# Finding the biaxial strain in the (001) plane that gives Hf2SiN4 (I-42d) a chosen mean nearest-neighbour distance

Let us ask at what biaxial strain in the (001) plane the mean nearest-neighbour distance of Hf2SiN4 (I-42d) equals 1.8399 Å, allowing a tolerance of 0.0009 Å. The answer comes from calculations with PBE, made in VASP. For this question the available settings are -2.4, -1.2, 0, +1.2 and +2.4 %, and the answer must be drawn from among them.

We begin at 0 % and obtain 1.8448 Å. The value so far is too high. Since stretching a crystal usually moves its atoms apart, the next setting lies on the side that corrects this, and it is −1.2 %. It gives 1.8403 Å. This lies within the tolerance of the target, so the search ends after two runs.